The task is to locate the strain along [0001] under uniaxial stress at which Ta5Nb3C8 (R3m) reaches a volume per atom of 11.280 Å³, with a tolerance of 0.006 Å³. Calculations were done with PBE in VASP. Only the following settings can be checked: -0.75, 0, +0.75 and +1.5 %.

The first run, at 0 %, gives 11.243 Å³. Current result: too low. It is known that stretching a crystal usually gives it more volume. That points to +1.5 %, which gives 11.323 Å³.

A straight line through the last two runs reaches the target at about +0.69 %. The nearest available setting is +0.75 %, which gives 11.283 Å³. The result meets the target (11.280 Å³) within tolerance. Search complete.